I look for the biaxial strain in the (001) plane that gives AlGa5As6 (Cm) a minimum direct gap of 1.07 eV, within 0.01 eV. Method: r2SCAN, run in VASP. My choice is limited to -1, -0.5, 0, +0.5 and +1 %.

Starting point +0.5 %. Result: 1.00 eV. Too low, direction unknown. I try −0.5 % and get 1.09 eV.

The results at −0.5 % and +0.5 % bracket the target. At 0 %, between them, I get 1.07 eV. That meets the target of 1.07 eV, and I end the search.